For GaInSeS (single layer), we search for the biaxial strain in its plane that brings the mean nearest-neighbour distance to 2.4454 Å, accepting any result within 0.0009 Å. All runs use PBEsol in GPAW. Runs are available at -1, -0.5, 0, +0.5 and +1 % and at no other settings.

We begin at 0 % and obtain 2.4501 Å. The value obtained so far is too high. Since stretching a crystal usually moves its atoms apart, the next run uses -0.5 %, which gives 2.4454 Å. This is within the tolerance, so the search is complete.